The aim is an in-plane stress of -5.12 GPa for ZrHf2TiO8 (I-4), with a tolerance of 0.80 GPa. The required biaxial strain in the (100) plane is located by a series of PBEsol calculations in the unnamed code. The settings considered here are restricted to -2.4, -1.2, +1.2 and +2.4 %.

The first run, at -2.4 %, yields -10.64 GPa. It is known that more stretching needs more tensile stress. With the current value too low, the calculation was therefore repeated at +1.2 %, which yielded 2.86 GPa. A straight line through the last two runs reaches the target at about -0.9 %. The nearest available setting, -1.2 %, gives -4.84 GPa. The target is thus reached within the tolerance, and the search was completed after three runs.